# Which of the crystals of space group I-42m has the wanted volume per atom

I searched 11 crystals of space group I-42m for a volume per atom of 16.0 Å³, allowing 0.6 Å³ either way, calculating one candidate at a time with PBE in Quantum ESPRESSO. Each candidate is listed below with its mean atomic mass, known in advance.

| candidate | mean atomic mass (u) |
|---|---|
| La4MnFeRu2Si4 | 81.74 |
| Zn2InAuSe4 | 94.80 |
| HfTi3O8 | 37.51 |
| Zn2InAgSe4 | 83.67 |
| Zr2HfTiO8 | 44.73 |
| KAg2AsO4 | 49.22 |
| Li3PS4 | 22.50 |
| Zn2InCuSe4 | 78.13 |
| Cu2GeO4 | 37.67 |
| ScZn2CuSe4 | 69.39 |
| BaSn2PbO6 | 67.79 |

Earlier results show that, among crystals of space group I-42m, a higher mean atomic mass mostly goes with a larger volume per atom. This guided which candidate I tried next.

I started with ScZn2CuSe4, whose volume per atom came out as 24.1 Å³. Since the result was too high, the next candidate needed a lower mean atomic mass. I chose Cu2GeO4, with 37.67 u, and got 12.2 Å³. Following a straight line through the last two results leads to a mean atomic mass of about 47.80 u. I ran KAg2AsO4, the nearest remaining candidate at 49.22 u, and obtained 16.2 Å³. With this result within the tolerance, the search is over after three runs, and this is the crystal I was after.